Our task is to find, among 13 crystals of space group C2 that contain selenium, a crystal whose density is 3.941 g/cm³, within 0.100 g/cm³. Each candidate is calculated in turn with r2SCAN, using the unnamed plane-wave code. Each candidate's mean atomic mass is already available. The table below collects these values.

```
candidate       mean atomic mass (u)
ScPSe2S2                       49.67
Ga4Cu2P2SeS3                   53.59
Cu2B2SeS3                      40.48
Li2In4Bi2Se3S                  96.67
Li2In2SeS3                     52.33
ZnAu2SiSe2S2                   88.68
Li2In4Bi2SeS3                  88.86
ZnCd5Se6                       91.77
Mg2Cd2HgTe3Se2                101.48
Mg3ZnTe2Se2                    68.93
Li2Al2TeSe3                    54.04
AlGa2Ag3Se6                    80.32
Li2Al2SeS3                     30.37
```

To choose the next candidate, we use a trend seen in earlier results for crystals of space group C2 that contain selenium: where the mean atomic mass is higher, the density is mostly higher as well. We begin with Li2In2SeS3, for which the calculation gives 3.674 g/cm³. The result is below the target. We therefore try Li2Al2TeSe3, with a higher mean atomic mass of 54.04 u, and obtain 3.616 g/cm³. Here the rule of thumb fails: the result for Li2Al2TeSe3 moved away from the target. The mean atomic mass alone does not fix the outcome, and we keep searching. Since we are below the target, we choose a crystal with a higher mean atomic mass. AlGa2Ag3Se6, at 80.32 u, gives 5.390 g/cm³. This is too high, so we turn to a crystal with a lower mean atomic mass: Mg3ZnTe2Se2, whose mean atomic mass is 68.93 u. It gives 3.986 g/cm³. That is close enough to the target of 3.941 g/cm³, so this crystal is our answer.